The aim was to find, among 13 crystals that contain titanium, a crystal whose formation energy is -3.440 eV/atom to within 0.100 eV/atom. Each candidate was calculated separately using PBEsol in VASP.

From earlier calculations, the mean nearest-neighbour distance is already available for all candidates:

| candidate | structure | mean nearest-neighbour distance (Å) |
|---|---|---|
| HfTiO4 | P2/c | 1.945 |
| Ti2TaNbCu2Ru2 | Pmm2 | 2.632 |
| TiNbB4 | Immm | 1.972 |
| Ti2Ta2Si3Ge | Pm | 2.651 |
| Ti2GaCuSe6 | R3 | 2.497 |
| TiTa3N2 | P3m1 | 2.136 |
| Hf4Ti3N7 | C2/m | 2.155 |
| TiPtMo6 | Pm-3 | 2.536 |
| TiGa2Ag | P4/mmm | 2.773 |
| SrCaTiNbO6 | Pmmm | 2.125 |
| TiNbAl3Ni3 | R3m | 2.464 |
| Ti2SnPbSe6 | P4/mmm | 2.660 |
| TiTaV2C4 | C2/m | 2.086 |

The choice of the next candidate is guided by earlier results for crystals that contain titanium, in which a larger mean nearest-neighbour distance mostly coincided with a higher formation energy.

The calculation for TiGa2Ag, the first candidate, gives -0.332 eV/atom.

That is too high, so the next candidate should have a smaller mean nearest-neighbour distance: HfTiO4, at 1.945 Å. It gave -3.388 eV/atom.

This is the crystal in question, and the search ends after two runs.